The question here is at which strain along [110] under uniaxial stress the mean nearest-neighbour distance of InCdTeSe (P4/mmm) reaches 2.917 Å, within 0.001 Å. We answer it with PBEsol calculations in VASP 6.6.1. The available settings are 0, +1.5, +3 and +4.5 %, and no others can be run.

We start at 0 % and get 2.926 Å.

The first run already used the setting at one end of the range, and the result came out too high. That leaves only the settings on one side, so the next run uses +1.5 %, which gives 2.917 Å.

The target of 2.917 Å is met within the tolerance, and the search ends here.